Which of 12 crystals that contain rubidium has an effective electron mass of 0.305 mₑ, to within 0.010 mₑ? To answer this, the effective electron mass is calculated for individual candidates in turn, using LDA in CP2K.

The table below lists the band gap of each candidate, as known from earlier calculations.

<table>
<tr><th>candidate</th><th>structure</th><th>band gap (eV)</th></tr>
<tr><td>RbBiS2</td><td>R-3m</td><td>1.21</td></tr>
<tr><td>RbSnAs</td><td>P6_3mc</td><td>0.33</td></tr>
<tr><td>RbGaO2</td><td>Fd-3m</td><td>2.53</td></tr>
<tr><td>CsRbScTlCl6</td><td>F-43m</td><td>3.01</td></tr>
<tr><td>RbKIBr</td><td>R3m</td><td>3.74</td></tr>
<tr><td>RbCaBr3</td><td>cubic perovskite</td><td>3.89</td></tr>
<tr><td>RbLaSn2O6</td><td>I-42m</td><td>1.52</td></tr>
<tr><td>RbKAl2Br8</td><td>Cmmm</td><td>2.28</td></tr>
<tr><td>Rb2Ca2SbAs</td><td>P4mm</td><td>1.53</td></tr>
<tr><td>Rb2CdCl2F2</td><td>P4/mmm</td><td>3.19</td></tr>
<tr><td>CsRbAgSbCl6</td><td>F-43m</td><td>0.86</td></tr>
<tr><td>Rb2Sn2BrCl5</td><td>Cmmm</td><td>0.40</td></tr>
</table>

Within crystals that contain rubidium, earlier results show a larger effective electron mass for most of those with a larger band gap. This serves as a guide in choosing among the candidates.

For RbKIBr, the first candidate, the calculated effective electron mass is 0.319 mₑ.

To lower the result, the next crystal has a smaller band gap: Rb2CdCl2F2, at 3.19 eV. Its calculation gives 0.467 mₑ.

The calculation for Rb2CdCl2F2 runs against the rule of thumb, moving the result away from the target. Other influences besides the band gap must be present. The search continues. Since the result exceeds the target, the next candidate should have a smaller band gap. This is RbGaO2 (2.53 eV), which gives 0.305 mₑ.

This crystal matches the target of 0.305 mₑ within the tolerance. The search ends after three runs.